**Control of the strain normal to the plane of HfTiSi2Ge2 (F222) by biaxial strain in the (010) plane**

The question was at which biaxial strain in the (010) plane the strain normal to the plane of HfTiSi2Ge2 (F222) comes to −0.40 %, within 0.04 %. We answered it with PBEsol calculations in CP2K. The calculations are limited to -1.6, -0.8, +0.8 and +1.6 %.

At +0.8 %, the first calculation gave −0.22 %. So far the result is too high. It is known that a crystal that is stretched in a plane usually gets thinner across it. The search therefore moves to +1.6 %. There the value is −0.43 %. This lies within the tolerance of the target value. No further runs are needed.